## Finding a crystal with a given electronic permittivity among crystals that contain beryllium

We have 8 crystals that contain beryllium. We look for one with an electronic permittivity of 3.589, within 0.070. Each candidate is calculated separately with PBE+D3(BJ), using Quantum ESPRESSO. Earlier calculations give the band gap of each candidate. They are listed below.

| candidate | band gap (eV) |
|---|---|
| Be3CS (P3m1) | 1.482 |
| BeCl2 (CdI2 type) | 5.809 |
| Be4I5Br3 (P1) | 4.225 |
| BeBrCl (Ima2) | 5.778 |
| BeCl2 (Ibam) | 6.503 |
| BeIBr (Ima2) | 4.447 |
| BeBr2 (Ibam) | 5.336 |
| BeCl2 (fluorite) | 2.010 |

To choose, we look at earlier results for crystals that contain beryllium. There, a lower electronic permittivity mostly goes with a larger band gap.

1. First we calculate BeBrCl. This gives 2.867.
2. This is too low. So we pick a crystal with a smaller band gap: BeBr2, with 5.336 eV. It gives 3.125.
3. A linear estimate from the last two results gives a band gap of about 4.541 eV. Among the crystals left, BeIBr is nearest, at 4.447 eV. There we get 3.509.
4. Draw a straight line through the last two points. It meets the target near a band gap of 4.262 eV. The closest remaining candidate is Be4I5Br3 (4.225 eV). The result is 3.608.

This matches the target of 3.589, so this crystal is the answer.